## Searching crystals of space group Cm for a given Young's modulus

The question addressed here is which of 10 crystals of space group Cm reaches a Young's modulus of 216.08 GPa, allowing a deviation of 7.00 GPa. Candidates were calculated singly with PET-OMAD-S in UPET 0.3.1.

The volume per atom of each candidate is known from earlier calculations and is listed in the table below.

```
candidate	volume per atom (Å³)
Ga3B3Sb4As2	20.911
TaNb2Al7Cu	15.593
MgHg3Se2S2	26.278
Ga7Sb4As3	25.886
TaAl7CuMo2	14.815
Ga2In3As5	25.939
Al2GaIn2Sb5	31.046
ZnCd4Se3S2	25.446
Li2TiCu2S4	17.901
Zr2TaNbN4	11.028
```

The selection is guided by earlier results for crystals of space group Cm: in these, a larger volume per atom mostly goes with a lower Young's modulus.

1. The first candidate is TaNb2Al7Cu, whose Young's modulus comes out as 189.78 GPa.
2. The value lies below the target. TaAl7CuMo2, whose volume per atom is smaller at 14.815 Å³, is therefore calculated next and gives 216.31 GPa.

The result falls within the tolerance, so this crystal is the one that was looked for, and the search ends after two runs.